At which pressure does the Poisson's ratio of LiBr (rock salt) reach 0.270, give or take 0.002? Calculations with PBE in Quantum ESPRESSO can answer that. Runs are possible at 0, 5, 10 and 15 GPa, and at no other settings.

At 0 GPa, the first calculation comes out at 0.241.

The opening run sat at one end of the range of settings, and its value was too low. With only one direction left to explore, we move to 5 GPa, which produces 0.259.

A straight line through the last two runs reaches the target at about 8.1 GPa. The nearest available setting is 10 GPa, which gives 0.271.

The run at 10 GPa, with 0.271, meets the target, and the search ends after three runs.